To find a shear modulus of 37.77 GPa, within 0.60 GPa, among 11 crystals of space group P3m1 that contain sulfur, we evaluate the candidates one at a time with PBE+D3(BJ) in GPAW. The table below collects the formation energy of every candidate, taken from earlier calculations.

\begin{tabular}{lr}
\hline
candidate & formation energy (eV/atom) \\
\hline
Ga3InS4 & -0.68 \\
TiSn2SeS5 & -0.78 \\
Al4Se3S & -0.71 \\
NbWSe2S2 & -0.88 \\
SiSeS & -0.51 \\
In2SeS & -0.54 \\
Ga4Te2SeS & -0.44 \\
ZrHf2Se5S & -1.40 \\
ZrHfSe2S2 & -1.52 \\
Al2SeS & -0.78 \\
Ga2SeS & -0.64 \\
\hline
\end{tabular}

Earlier results for crystals of space group P3m1 that contain sulfur show that those with a higher formation energy mostly have a lower shear modulus, and this guides the choice of the next candidate.

For the first candidate, SiSeS, the calculation gives 31.70 GPa. Since the value is too low, the search moves to NbWSe2S2, whose formation energy is lower at −0.88 eV/atom. Its result is 37.39 GPa. The search therefore ends with this crystal, after two runs.